### Finding a target elastic constant C13 among crystals of space group P6_3/mmc

The task: find, among 9 crystals of space group P6_3/mmc, one with an elastic constant C13 of 18 GPa, to within 4 GPa. Each candidate is calculated separately with PBE in VASP 6.6.1.

Each candidate's mean nearest-neighbour distance has been calculated before. The values are listed below.

| candidate | mean nearest-neighbour distance (Å) |
|---|---|
| GaInO3 | 2.0175 |
| AlInTe3 | 2.8184 |
| K3P | 3.3220 |
| K3Bi | 3.6327 |
| Li3Bi | 2.7637 |
| K3As | 3.3999 |
| GaCuO2 | 1.9098 |
| K3Sb | 3.5679 |
| LiBeSb | 2.6214 |

In crystals of space group P6_3/mmc, mean nearest-neighbour distance and elastic constant C13 mostly move in opposite directions: a larger mean nearest-neighbour distance goes with a lower elastic constant C13. Earlier results show this, and we use it here. First candidate: K3As. Result: 4 GPa. This is too low. So the next crystal should have a smaller mean nearest-neighbour distance. We take K3P, with mean nearest-neighbour distance 3.3220 Å. It gives 5 GPa. Since the result is too low, we choose a crystal with a smaller mean nearest-neighbour distance. This is AlInTe3, at 2.8184 Å. Its result is 24 GPa. The search ends here without a match. The results so far and the search rule place the wanted mean nearest-neighbour distance between 2.8184 Å and 3.3220 Å. No untried candidate falls in that range. The closest result is that of AlInTe3, at 24 GPa.